Among 12 crystals of space group P-4m2, we searched for one with a maximum zone-centre phonon frequency without LO shift of 585.04 cm⁻¹ to within 10.00 cm⁻¹. Each candidate was calculated in turn with MACE-MPA-0+D3(BJ) as implemented in MACE. The table below lists the bulk modulus of each candidate, taken from earlier calculations.

| candidate | bulk modulus (GPa) |
|---|---|
| Al3BP2N2 | 133.8 |
| YInN2 | 102.9 |
| LiInSe2 | 37.8 |
| YAlN2 | 133.5 |
| KTiCuN2 | 84.7 |
| YGaN2 | 116.7 |
| GaIn3Bi2As2 | 50.0 |
| NaTiCuN2 | 73.9 |
| AlInP2 | 92.1 |
| AlTlSb2 | 51.5 |
| InAlSb2 | 51.6 |
| GaIn3As2P2 | 66.2 |

In earlier results for crystals of space group P-4m2, crystals whose bulk modulus is higher mostly have a higher maximum zone-centre phonon frequency without LO shift. We rely on this trend when selecting candidates.

The first calculation, for AlInP2, gave 410.99 cm⁻¹.

The value was too low. The next candidate, YAlN2, has a higher bulk modulus of 133.5 GPa, and it gave 584.65 cm⁻¹.

It is therefore the crystal that was looked for. The search required two runs.